**Density of HfO2 (P4_2/nmc) as a function of biaxial strain in the (110) plane**

This entry determines the biaxial strain in the (110) plane at which HfO2 (P4_2/nmc) attains a density of 10.378 g/cm³, within a tolerance of 0.040 g/cm³. The calculations use PET-OMat-S and were run in UPET 0.3.1. It should be understood that results can be obtained solely at -1.5, 0, +1.5 and +3 %.

At +1.5 %, the starting point, the result is 10.113 g/cm³. The value obtained so far is too low. Since stretching a crystal usually lowers its density, the next run is made at -1.5 %, which gives 10.612 g/cm³. A straight line through the last two runs reaches the target at about -0.1 %. The nearest available setting is 0 %, which gives 10.360 g/cm³. This result agrees with the target of 10.378 g/cm³ within the tolerance, and the search ends after three runs.